Adjusting the biaxial strain in the (001) plane to set the density of PbF2 (Pnma)

Using PET-OMAD-S in UPET, we seek the biaxial strain in the (001) plane for which the density of PbF2 (Pnma) comes to 8.496 g/cm³, allowing a tolerance of 0.020 g/cm³. Only the settings 0, +1.2, +2.4 and +3.6 % were available for the calculations, and any answer must be drawn from them.

Starting at 0 %, the calculation returns 8.610 g/cm³. The value so far was too high. Because stretching a crystal usually lowers its density, the next run used +2.4 %, which gave 8.375 g/cm³.

The straight line through the two latest points crosses the target at about +1.2 %, and the nearest available setting, +1.2 %, yields 8.491 g/cm³. That is close enough to the target of 8.496 g/cm³, and the search is complete after three runs.